The task was to find, among 10 crystals that contain zinc, one whose transverse speed of sound was 2.877 km/s within 0.040 km/s. Candidates were calculated one at a time with MACE-MPA-0 in MACE.

For guidance, the mean atomic mass was already available for every candidate, as listed.

```
candidate     structure  mean atomic mass (u)
Mg4ZnS5            I4/m                 32.29
Sc2ZnGeO6         P-6m2                 32.39
ZnNiSe2            R-3m                 70.50
ZnGeO3             C2/m                 37.20
Zr2ZnPt            P4mm                110.73
HfZn4SiO8           I-4                 42.58
MgZnCd2S3O           Pm                 53.34
Zn2HgO3            P3m1                 63.22
Zn3Be3Te4Se2         P1                 74.29
MnZn2Al2Ni3      P4/mmm                 51.97
```

The choice was guided by earlier results for crystals that contain zinc: a higher mean atomic mass mostly went with a lower transverse speed of sound.

1. First, MnZn2Al2Ni3 was calculated and gave 2.507 km/s.
2. The value fell short of the target, so we moved to a lower mean atomic mass and took Sc2ZnGeO6 (32.39 u), which gave 3.026 km/s.
3. A straight line through the last two results put the target at a mean atomic mass of about 38.01 u. Of those left, ZnGeO3 came nearest, at 37.20 u, and gave 2.887 km/s.

This was the crystal the search had been looking for, found after three runs.